Search for the shear strain between [110] and [001] that brings the minimum direct gap of LaAlO3 (cubic perovskite) to 5.974 eV, within 0.005 eV, using PBE0@PBE calculations in GPAW. These calculations use geometries relaxed earlier with PBE. Calculations are limited to the settings 0, +0.75, +1.5 and +2.25 %.

Run 1, at 0 %, gives 6.005 eV.

An end setting was used first and its value is too high. Only one side is left to search, and +1.5 % comes next, with 5.942 eV.

A straight line through the last two runs reaches the target at about +0.74 %. Nearest available setting is +0.75 %, which gives 5.974 eV.

Inside the tolerance, so search finished. Total: three runs.